This entry searches 10 crystals of two elements for one with a minimum direct gap of 4.43 eV, within 0.20 eV. Each candidate is calculated in turn with BLYP in Quantum ESPRESSO 7.5. The crystal structures were relaxed with r2SCAN before these calculations. Below is the mean atomic mass of each candidate, known beforehand.

```
candidate     structure  mean atomic mass (u)
Li2S       antifluorite                  15.3
MgTe           wurtzite                  76.0
MgTe          NiAs type                  76.0
TlS              I4/mcm                 118.2
SiO2             P6_222                  20.0
Si11Sn               Cm                  35.6
SiO2             C222_1                  20.0
KCl           rock salt                  37.3
SiSn         I2_12_12_1                  73.4
Mg2Si      antifluorite                  25.6
```

Earlier results for crystals of two elements show that those with a higher mean atomic mass mostly have a smaller minimum direct gap, which helps guide the choice.

1. The first candidate is MgTe (wurtzite), and its minimum direct gap comes out as 2.58 eV.
2. Since the result is below the target, a crystal with a lower mean atomic mass comes next. Si11Sn, at 35.6 u, gives 0.25 eV.
3. The result for Si11Sn moved away from the target, against the rule of thumb, so the mean atomic mass is not all that counts. The search goes on. To bring the value up, a crystal with a lower mean atomic mass is needed. Li2S, with a mean atomic mass of 15.3 u, gives 4.55 eV.

This crystal is within the tolerance, and the search is complete.